## Tuning the lattice parameter c of ZnGeO3 (R3c) through the share of Ge replaced by Si

To find the share of Ge replaced by Si at which ZnGeO3 (R3c) attains a lattice parameter c of 13.0267 Å, within 0.0300 Å, we performed a series of PBEsol calculations with the unnamed code. Since runs are possible only at 0, 25, 75 and 100 %, the answer is restricted to these values.

An initial calculation at 0 % yields 13.0882 Å.

With the first run at the edge of the range giving too high a value, the search could continue in one direction only, and the run at 75 % then gave 12.5740 Å.

Because the values at 0 % and 75 % lie on either side of the target, the following run was placed at 25 %, in between, and gives 12.9274 Å.

The target of 13.0267 Å falls between the results obtained at 0 % and 25 %, which are neighbours among the available settings. Neither result is within the tolerance, however, and the search therefore found no setting. The closest is 0 %, which gave 13.0882 Å, while linear interpolation puts the crossing at about 10 %.